**Finding the pressure that gives Ga2In2SbAs2P (C2) a chosen lattice parameter c**

At which pressure does the lattice parameter c of Ga2In2SbAs2P (C2) reach 5.91 Å, within 0.01 Å? PBE calculations in VASP answer this. Runs are possible at 0, 2, 4 and 6 GPa, and at no other setting.

We start at 6 GPa and obtain 5.86 Å. The current result is too low. We use the fact that pressure usually shortens the lattice parameters and choose 2 GPa as the next setting. This run gives 5.97 Å.

Through the last two results, a straight line hits the target near 4.2 GPa. At 4 GPa, the nearest setting we can use, we get 5.91 Å. That is close enough to the target 5.91 Å, and the search ends. It takes three runs in total.